# ZrSi2O6 (C222): finding the biaxial strain in the (010) plane that gives the wanted minimum direct gap

The task: find the biaxial strain in the (010) plane at which ZrSi2O6 (C222) has a minimum direct gap of 5.26 eV, within 0.02 eV. We use PBE in Quantum ESPRESSO 7.5 for each run. Keep the available settings in mind. They are 0, +1.5, +3 and +4.5 %, and nothing in between.

The first try is at +3 %, and it gives 5.05 eV. Too low. We do not yet know which way the setting should move. A second run at +4.5 % gives 4.84 eV. A straight line through the last two points meets the target at roughly +1.5 %. So we try +1.5 % next. The result is 5.21 eV. Good direction, but we need more. At 0 % the result is 5.29 eV. The settings 0 % and +1.5 % are neighbours, and the target of 5.26 eV lies between their results. Neither result is within the tolerance, though. The closest is 0 %, with 5.29 eV. A straight line between the two results reaches the target at about +0.6 %.